To find the biaxial strain in the (0001) plane that brings the strain normal to the plane of V2PtSnSe8 (P3m1) to 0.95 % (tolerance 0.20 %), we ran a series of rev-vdW-DF2 calculations in VASP. Within this study, runs can be made at -2, -1, +1 and +2 % and at no other setting.

The first run, at +1 %, gives -1.09 %. At this stage the result was too low. It is known that a crystal that is stretched in a plane usually gets thinner across it, so -2 % was chosen next, giving 2.19 %. A straight line through the last two runs reaches the target at about -0.9 %. The nearest available setting, -1 %, gives 1.09 %. This lies within the tolerance, and the search for 0.95 % ended after three runs.